Question: at which pressure does the minimum optical phonon frequency of AlCoAg2 (P4/mmm) reach 111.2 cm⁻¹, within 0.6 cm⁻¹? Calculations with PET-OMAD-S in UPET answer it. Runs are possible only at 0, 2, 4 and 6 GPa.

Starting at 0 GPa, the calculation returns 99.0 cm⁻¹. The first run sits at an end of the available range, and its value is too low. This leaves settings on one side only. The next run uses 2 GPa and gives 103.4 cm⁻¹. A straight line through the last two results puts the target at roughly 5.5 GPa. At 6 GPa, the nearest setting available, the value is 111.0 cm⁻¹. This meets the target of 111.2 cm⁻¹ within the tolerance, and the search stops.